We search among 15 crystals of four elements for one with a minimum direct gap of 3.763 eV. A difference of 0.200 eV is allowed. Each candidate is calculated in turn with mBJ in VASP. The crystal structures were relaxed beforehand with PBEsol.

The known values of the mean atomic mass are these:

| candidate | mean atomic mass (u) |
|---|---|
| YV2BiO8 (I-4m2) | 44.0 |
| Ba2ZrSnO6 (P4/mmm) | 58.1 |
| ZrHf2Si3O12 (P1) | 40.2 |
| Al2Ga2Bi2Se9 (Pbam) | 88.1 |
| LiLaTe2O8 (I-4) | 44.1 |
| CsCNO (Pnma) | 43.7 |
| Li2AlGaO4 (C2/m) | 21.8 |
| BaZr2PbO6 (Pmm2) | 62.3 |
| Sr3HfSnO7 (I4mm) | 56.0 |
| CsAgP2S6 (Imm2) | 49.5 |
| LaAlFe2O6 (R3) | 37.4 |
| CaZrAl2O6 (R32) | 28.1 |
| HfTiSi2O8 (I-4m2) | 34.2 |
| Zn2Cd3Se2S3 (R3m) | 72.2 |
| Ga3SbAsP (P3m1) | 72.8 |

Earlier results hold a useful hint for crystals of four elements. Those with a higher mean atomic mass tend to have a smaller minimum direct gap. So the mean atomic mass guides the search. Our first choice is Ga3SbAsP. The calculated minimum direct gap is 0.461 eV. This lies below the target. So we move to a lower mean atomic mass. CsCNO has 43.7 u and gives 7.343 eV. The straight line through the last two results reaches the target at a mean atomic mass of about 58.8 u, and Ba2ZrSnO6 (58.1 u) is closest among those left. It gives 3.829 eV. This crystal meets the target of 3.763 eV. The search ends after three runs.